Goal: find the strain along [0001] under uniaxial stress that brings the mean nearest-neighbour distance of GaAl3N4 (P3m1) to 1.8914 Å, give or take 0.0006 Å. Method: PET-OMAD-S+D3(BJ), code: UPET. Calculations can be done at -1.6, -0.8, 0, +0.8 and +1.6 %, and at no other setting.

We start at -1.6 % and get 1.8833 Å. The value so far is too low. Since stretching a crystal usually moves its atoms apart, the next setting to try is 0 %, which gives 1.8914 Å. This is close enough. The answer is 0 %, with 1.8914 Å.